This entry records a search for the pressure at which HgSe (rock salt) has a volume per atom of 22.885 Å³, to within 0.100 Å³. All runs use PET-OMat-S in UPET 0.3.1. No settings other than 0, 1.5, 3, 4.5 and 6 GPa could be computed in this series.

At 0 GPa, the result was 24.519 Å³. Given that pressure lowers the volume per atom, a value that is too high indicates on which side the next setting should lie. Accordingly, 3 GPa was chosen and gave 23.332 Å³.

A straight line through the last two runs reaches the target at about 4.1 GPa. The nearest available setting, 4.5 GPa, gave 22.870 Å³. The run at 4.5 GPa gives 22.870 Å³, which satisfies the target. This concludes the search, which required three runs.